We look for a crystal with an electron affinity of 3.540 eV, give or take 0.100 eV, among 9 films that contain silicon. Each candidate is calculated in turn with WC in Quantum ESPRESSO 7.5. Before these calculations, the structures were relaxed with a different method, PBEsol. From earlier calculations, the band gap of each candidate is already known. The values are listed below.

```
candidate        crystal structure                               film  band gap (eV)
Sc2TiSiO7(010)                  Cm                              8.7 Å           3.90
SiGe2Br(001)                     –  10 Å, H-capped, Br at the surface           0.59
SiO2(110)                   rutile                             14.8 Å           3.85
La2Si3N4O3(100)            P-42_1m                              3.9 Å           2.66
Y2Si2O7(110)                  C2/m                             16.1 Å           4.31
SiGeN2O(010)                    Cm                              8.9 Å           1.96
SnSiO4(010)                   Cmmm                             12.9 Å           1.50
Si5Ge(11-20)                  P3m1                    7.8 Å, H-capped           1.11
SiGe2H(001)                      –   10 Å, H-capped, H at the surface           0.83
```

In films that contain silicon, as earlier results show, the electron affinity mostly decreases as the band gap becomes larger. This served as our guide in the search. First we calculate La2Si3N4O3(100) and obtain 1.843 eV. Since the value is too low, the next choice is SiGe2H(001), with a smaller band gap of 0.83 eV. Its result is 3.732 eV. The next candidate is chosen with a straight line through the last two results, which meets the target at a band gap of about 1.02 eV. This is closest to Si5Ge(11-20) (1.11 eV), which gives 3.570 eV. This crystal therefore meets the requirement, which completes the search after three runs.